## Screening of crystals that contain antimony for a target minimum direct gap

Among 9 crystals that contain antimony, a crystal with a minimum direct gap of 0.308 eV within 0.070 eV is sought. The candidates are calculated one after another with PBE+D3 in GPAW. The crystal structures had previously been relaxed with PBE+D3(BJ). The table below lists the known mean atomic mass of each candidate.

```
candidate  structure  mean atomic mass (u)
SbBr3            R-3                 90.37
Ga2SbBr           Cm                 85.28
In2SbBr           Cm                107.83
Sb4Te4SeS         Pm                110.85
Sb2TeSeS         R3m                 96.43
BiSbTe2Se         Cm                132.98
SbI3             R-3                125.62
BiSbTeSe2        R3m                123.26
BiSbTe3       Pmc2_1                142.71
```

Earlier results for crystals that contain antimony show that those with a higher mean atomic mass mostly have a smaller minimum direct gap. This trend was used to guide the choice of candidates.

1. Calculation of Ga2SbBr as the first candidate yields 0.630 eV.
2. To lower the result, a crystal with a higher mean atomic mass is selected: SbBr3 (90.37 u). Its calculation yields 2.259 eV.
3. The rule of thumb is not borne out by SbBr3, whose result lies further from the target. Factors other than the mean atomic mass are evidently involved, and further candidates are calculated. To lower the result, a crystal with a higher mean atomic mass is selected: BiSbTe3 (142.71 u). Its calculation yields 0.365 eV.

The target of 0.308 eV is reached within the tolerance, and the search was completed after three runs with this crystal.